Which of 11 crystals that contain antimony has a shear modulus of 21.86 GPa, within 0.70 GPa? We calculate the shear modulus for one candidate at a time, using PET-MAD-S 1.6 in UPET. The table below lists the volume per atom of each candidate. These values come from earlier calculations.

| candidate | structure | volume per atom (Å³) |
|---|---|---|
| Al2GaInSb4 | P3m1 | 30.68 |
| CaCd2Sb2 | P-3m1 | 28.92 |
| InSb | rock salt | 28.05 |
| Al12Sb2As9P | Pm | 23.74 |
| Ga2InSb3 | I-4m2 | 30.90 |
| In7Sb2As4P | R3m | 29.76 |
| Cu12Sn3Sb | Fmm2 | 14.15 |
| Al4Sb2AsP | Pm | 25.34 |
| Al2GaSbN2 | Cm | 14.67 |
| AlIn4Sb5 | R3m | 33.83 |
| K5Sr2Sb3 | I4/mmm | 41.85 |

I used a trend from earlier results for crystals that contain antimony. In these, a larger volume per atom mostly comes with a lower shear modulus. Our first candidate is Al2GaSbN2, with a calculated shear modulus of 68.72 GPa. The value is too high, so the next crystal needs a larger volume per atom. We try K5Sr2Sb3 (41.85 Å³) and get 10.92 GPa. A linear estimate from the last two results gives a volume per atom of about 36.71 Å³. AlIn4Sb5 is the closest of the remaining candidates, with 33.83 Å³. It gives 22.35 GPa. This result is within the tolerance, so the search is over. This is the crystal we wanted.